We have 10 crystals that contain fluorine. We look for one with a volume per atom of 19.2 Å³, within 0.4 Å³. Each candidate is calculated separately with WC, using SIESTA 5.4.2. The mean atomic mass is known in advance for each crystal. Here are the values.

```
candidate          mean atomic mass (u)
BaCuTeF (P4/nmm)                     87
Cu2F3 (R-3c)                         37
InF3 (Fm-3m)                         43
Rb2KInF6 (Fm-3m)                     44
LiYF4 (I4_1/a)                       29
PdF2 (rutile)                        48
CsCu2F3 (Cmcm)                       53
ScCuNF (P3m1)                        35
Ba3CaCl4F4 (I4mm)                    56
Ag5Cl4F (I4/mmm)                     70
```

Earlier results for crystals that contain fluorine show that those with a higher mean atomic mass mostly have a larger volume per atom. We use this to choose the next candidate. For Ag5Cl4F, the first candidate, we get 20.2 Å³. The value is above the target. The next candidate should have a lower mean atomic mass. We take Ba3CaCl4F4, whose mean atomic mass is 56 u. The result is 21.6 Å³. The value for Ba3CaCl4F4 went away from the target. The mean atomic mass is clearly not the only factor. The search continues. We are too high. A crystal with a lower mean atomic mass should help. Rb2KInF6 has 44 u and gives 19.2 Å³. The search ends here, since this crystal is the one we looked for.